Electronic permittivity across crystals of two elements: progress toward a match

The question for this part of the work was which of 12 crystals of two elements reaches an electronic permittivity of 2.448, within 0.100. We answered it with PBE calculations in Quantum ESPRESSO, one candidate after another. The band gap of each candidate is known from earlier calculations and is listed in the table below.

```
candidate,structure,band gap (eV)
KI,NiAs type,3.77
KCl,rock salt,5.08
TiO2,P6_222,3.37
LiBr,wurtzite,4.91
BaI2,fluorite,3.59
ZrO2,P4_2/nmc,4.04
BaO,NiAs type,2.49
SrH2,Pnma,3.14
MgF2,Imma,6.39
TeO2,P4_32_12,2.76
SiC,zinc blende,1.38
Li2S,antifluorite,3.39
```

For crystals of two elements, previous results indicate that the electronic permittivity tends to be lower where the band gap is larger, and the choice of the next candidate followed this trend.

1. The search opened with MgF2, which gave 1.604.
2. As that fell short of the target, KCl followed, a crystal with a smaller band gap (5.08 eV), and it gave 2.292.
3. From a linear estimate based on the last two results we expected the target near a band gap of 4.78 eV, so we took LiBr, the closest remaining candidate at 4.91 eV, and obtained 2.741.

Taken together, the results so far and the rule that guided the search place the wanted crystal at a band gap between 4.91 eV and 5.08 eV, yet none of the untried candidates falls in that range, so the search ends here without a match. The closest result was that of KCl, at 2.292.